### Finding the isotropic strain that gives Ti (hcp) a target volume per atom

For Ti (hcp), we search for the isotropic strain that gives a volume per atom of 16.02 Å³ within 0.10 Å³, using PBEsol in the unnamed plane-wave code. Runs exist only at the following settings: -3, -2.5, -2, -1.5, -0.5, 0, +1, +1.5, +2, +2.5 and +3 %.

A first run at 0 % returns 16.74 Å³.

The current value is too high, and a stretched lattice has more volume per atom. The search therefore continues with -3 %, where it finds 15.28 Å³.

A straight line through the last two runs reaches the target at about -1.48 %. The nearest available setting is -1.5 %, which gives 16.00 Å³.

That matches the target of 16.02 Å³ within the tolerance, and the search ends after three runs.